# Mean nearest-neighbour distance of FeNi3 (Cu3Au type) versus share of Ni replaced by Pt: search for a target value

The mean nearest-neighbour distance of FeNi3 (Cu3Au type) should reach 2.712 Å, within 0.010 Å. The share of Ni replaced by Pt needed for this is found by PET-OMat-S calculations in UPET. Runs can be made at 0, 33.3, 66.7, 83.3 and 100 % and at no other settings.

We start at 33.3 % and obtain 2.597 Å. This lies below the target. To find the direction, a second run is made at 83.3 %, which gives 2.718 Å. The result meets the target of 2.712 Å within tolerance, so the search stops here, after two runs. Between the runs, the interpolated setting for exactly 2.712 Å is about 80.8 %.